The task is to find which of 10 crystals of space group P3m1 has a volume per atom of 40.8 Å³, within 0.5 Å³. The volume per atom is calculated for one candidate at a time with SevenNet-l3i5+D3(BJ) in SevenNet 0.13.0.

The table below gives the known mean atomic mass for every candidate.

\begin{tabular}{lr}
\hline
candidate & mean atomic mass (u) \\
\hline
CaZrO3 & 35.9 \\
AlIn2N3 & 49.8 \\
Si5PbC6 & 35.0 \\
Si5GeC6 & 23.8 \\
CaPb2I6 & 135.1 \\
Si5SnC6 & 27.6 \\
BaSr4Ta2Nb2O15 & 53.1 \\
LaScO3 & 46.4 \\
Zn3In2O6 & 47.4 \\
MgZnSeS & 50.2 \\
\hline
\end{tabular}

The choice of candidate follows a trend from earlier results for crystals of space group P3m1: where the mean atomic mass is higher, the volume per atom is mostly larger as well.

1. The first candidate is BaSr4Ta2Nb2O15, with a volume per atom of 13.8 Å³.
2. The result is too low, so the next candidate has a higher mean atomic mass: CaPb2I6, with 135.1 u. It gives 41.1 Å³.

This crystal meets the target of 40.8 Å³, found after two runs.